At which pressure does Li3SeS2 (P4/mmm) reach a mean nearest-neighbour distance of 2.571 Å, within 0.009 Å? This is determined by calculations with PBE in VASP. No runs are provided outside the set 0, 5, 10, 15 and 20 GPa.

Starting value: 2.685 Å at 0 GPa.

The current value is too high. Since pressure usually brings the atoms closer together, the next setting is 10 GPa, which gives 2.576 Å. This is within the tolerance, and the search ends.